We want to find the biaxial strain in the (0001) plane at which GaIn3Te2Se2 (P3m1) has a mean nearest-neighbour distance of 2.692 Å, give or take 0.001 Å. To get there we run PBE+D3(BJ) calculations in VASP. The list of possible settings is short: -1, -0.5, 0, +0.5 and +1 %. Nothing outside that list can be run.

Starting at 0 %, we get 2.700 Å.

The value so far is too high. We know that stretching a crystal usually moves its atoms apart, so the next setting should be on the side this points to. That is -1 %, and it gives 2.692 Å. That falls within the tolerance, so we are done.